## Picking out a crystal with the right band gap from crystals of space group Fm-3m

The task is to pick, from 10 crystals of space group Fm-3m, a crystal whose band gap is 4.10 eV, give or take 0.20 eV. Each candidate is calculated in turn with PBE+D3(BJ), using VASP 6.6.1. The following table gives one value per candidate: its mean nearest-neighbour distance, as found in earlier calculations.

```
candidate	mean nearest-neighbour distance (Å)
Cs2CdHgBr6	3.0070
Ga3Au	2.8435
Cs2NaGaF6	2.2276
K2LuAgCl6	2.7891
Al3Au	2.7769
BiF3	2.4804
Cs2NaAlCl6	2.6483
AuSn3	3.1446
CsRbCd2Br6	2.9909
Cs2GaTlF6	2.2832
```

Earlier calculations on crystals of space group Fm-3m show a trend that guides our choice: crystals of this kind with a larger mean nearest-neighbour distance mostly have a smaller band gap.

First we take Cs2CdHgBr6, for which the band gap is 0.00 eV. Since the value is too low, a crystal with a smaller mean nearest-neighbour distance is chosen next. This is Cs2NaAlCl6, with 2.6483 Å, and it gives 4.11 eV. This lies close enough to 4.10 eV, so the search ends with this crystal after two runs.